The task is to find, among 12 crystals of three elements, one with a mean nearest-neighbour distance of 2.6011 Å, within 0.0200 Å. Candidates are calculated one by one with PBEsol in the unnamed plane-wave code. The table gives the mean atomic mass, known for all candidates.

```
candidate  structure  mean atomic mass (u)
ZnPbO2        P2_1/m                 76.14
LaSc3O6         P3m1                 36.98
Hf4Ti3N7        R-3m                 68.26
NiCuSn2        P-3m1                 89.91
In6As5N         P31m                 89.79
AlRh2W        P4/mmm                104.16
HfNbC             Cm                 94.47
Al2NiAg      Heusler                 55.13
In3CoNi2        Cmmm                 86.80
GaB2As3         P3m1                 52.68
CuPt4Ir         I422                172.68
ZrHfPb4          P-1                183.09
```

Earlier results for crystals of three elements show a trend. Those with a higher mean atomic mass mostly have a larger mean nearest-neighbour distance. This guides the choice.

1. The first candidate is HfNbC. Its mean nearest-neighbour distance comes out at 2.1951 Å.
2. The result is below the target. So the next pick is ZrHfPb4, with a higher mean atomic mass of 183.09 u. It gives 3.0693 Å.
3. The last result is too high. So a crystal with a lower mean atomic mass is next: AlRh2W, with 104.16 u. It gives 2.6038 Å.

The result is within the tolerance. The search ends with this crystal.